This search covers 13 crystals that contain tungsten, and the aim is a density of states near the Fermi level of 0.68 states/eV per atom within 0.03 states/eV per atom. Candidates are calculated one by one with PW91 in SIESTA 5.4.2. Structures used here come from an earlier relaxation with PBEsol.

Already known for all candidates, the mean atomic mass is listed below.

```
candidate             mean atomic mass (u)
Ta2W3 (Fmmm)                         182.7
PtWSi (half-Heusler)                 135.7
Ti3WSi4 (Pmm2)                        55.0
Rh3W (P6_3/mmc)                      123.1
VWO5 (Amm2)                           45.0
Co3W (P6_3/mmc)                       90.2
WO2 (P4_2/mnm)                        71.9
Nb2WMo2 (C2/m)                       112.3
MnWC2 (Amm2)                          65.7
NbWMoSi6 (Fmm2)                       60.1
PdWSi (half-Heusler)                 106.1
GaW3C (Pm-3m)                        126.7
WMoO5 (Amm2)                          51.4
```

The choice draws on earlier results for crystals that contain tungsten: those with a higher mean atomic mass mostly show a higher density of states near the Fermi level.

Starting with WMoO5, the calculation gives 0.29 states/eV per atom. The value lies below the target, so the search turns to a higher mean atomic mass and takes PdWSi, at 106.1 u. This gives 1.71 states/eV per atom. The last two results, joined by a straight line, point to a mean atomic mass near 66.4 u. Next is MnWC2, whose mean atomic mass of 65.7 u is closest, and it gives 0.44 states/eV per atom. Linear estimation from the last two results suggests a mean atomic mass of about 73.3 u. With 71.9 u, WO2 is the nearest candidate left. It yields 0.25 states/eV per atom. Moving away from the target, the result for WO2 goes against the rule of thumb, and the mean atomic mass is evidently not all that counts. The search goes on. Since the result is below the target, the next candidate has a higher mean atomic mass. The choice is Co3W (90.2 u), which gives 0.66 states/eV per atom. This crystal is the one the search was looking for, found after five runs.